At which biaxial strain in the (0001) plane does the in-plane stress of GaAlAs2 (P3m1) reach -1.18 GPa, to within 0.20 GPa? Calculations with PBEsol in VASP are used to find out. Runs are possible at -1.5, -0.75, +0.75 and +1.5 % and at no other settings.

The search starts at -1.5 %. The result there is -2.58 GPa. The value so far is too low. Since more stretching needs more tensile stress, the next setting to try is -0.75 %, which gives -1.26 GPa. That is close enough to the target to count, and the search ends here.